Using PBE in SIESTA, I look for the biaxial strain in the (0001) plane at which the mean nearest-neighbour distance of Al4C3 (R-3m) equals 1.978 Å, within 0.001 Å. Runs are available at -1, -0.5, 0, +0.5 and +1 % and at no other setting.

At 0 %, the first result is 1.982 Å. The value so far is too high. Since stretching a crystal usually moves its atoms apart, I know which side to search on, and I try -1 % next. It gives 1.975 Å. According to a linear estimate from the last two runs, about -0.57 % should hit the target. The nearest available choice is -0.5 %. It yields 1.978 Å. That is close enough to 1.978 Å, and the search ends.